At which biaxial strain in the (11-20) plane does the Fermi velocity of CoRh (R-3m) reach 3.44 ×10⁵ m/s, within 0.01 ×10⁵ m/s? This is answered with PBE calculations in VASP. The accessible settings are limited to 0, +1.2, +2.4 and +3.6 %, and no intermediate values can be run.

The search starts at 0 %, which gives 3.49 ×10⁵ m/s. With the first run at the end of the available range and its result too high, all remaining candidates lie on one side. +1.2 % is tried next and gives 3.44 ×10⁵ m/s. This is within the tolerance of the target, and the search ends.